The effective electron mass of 8 crystals that contain zirconium is to be calculated with WC in SIESTA, one candidate at a time, until one meets 0.32 mₑ within 0.04 mₑ. Before these calculations, the structures had been relaxed with PBEsol. The table below gives the band gap of each candidate, taken from earlier calculations.

<table>
<tr><th>candidate</th><th>structure</th><th>band gap (eV)</th></tr>
<tr><td>Sr2ZrHfO6</td><td>P4/mmm</td><td>3.40</td></tr>
<tr><td>BaSrZr2O6</td><td>I-42m</td><td>3.46</td></tr>
<tr><td>KLaZrHfO6</td><td>F-43m</td><td>2.61</td></tr>
<tr><td>Sr2ZrHfO6</td><td>Pmm2</td><td>3.42</td></tr>
<tr><td>ZrHfO4</td><td>Pnc2</td><td>4.37</td></tr>
<tr><td>PbZrO3</td><td>P4mm</td><td>2.10</td></tr>
<tr><td>ZrHfPb2O6</td><td>I4mm</td><td>2.12</td></tr>
<tr><td>BaZrO3</td><td>cubic perovskite</td><td>3.07</td></tr>
</table>

Earlier results for crystals that contain zirconium show that those with a larger band gap mostly have a larger effective electron mass, and this guided the choice of candidates.

For the first candidate, ZrHfO4, the calculation gives 1.23 mₑ.

With the result too high, the search moves to Sr2ZrHfO6 (P4/mmm), whose band gap of 3.40 eV is smaller, and obtains 0.47 mₑ.

A straight line through the last two results puts the target at a band gap of about 3.21 eV. Of the remaining candidates, BaZrO3 comes closest (3.07 eV), and it gives 0.47 mₑ.

The result is above the target, so ZrHfPb2O6, with a smaller band gap of 2.12 eV, is calculated next and gives 0.32 mₑ.

This is the crystal that was sought, and the search ends here.